**Al3InO6 (R3): adjusting share of Al replaced by Ga to obtain a required volume per atom**

The aim is to find the share of Al replaced by Ga at which Al3InO6 (R3) attains a volume per atom of 10.38 Å³ (tolerance 0.05 Å³). Calculations with r2SCAN in the unnamed plane-wave code are used to answer this. The admissible settings are limited to 0, 33.3, 66.7 and 100 %.

Starting at 33.3 %, the value obtained is 9.76 Å³.

The first value lies below the target. To determine which way to proceed, a second calculation is made at 100 %, giving 10.35 Å³. The value is sufficiently close to the target of 10.38 Å³, and the search is complete after two runs.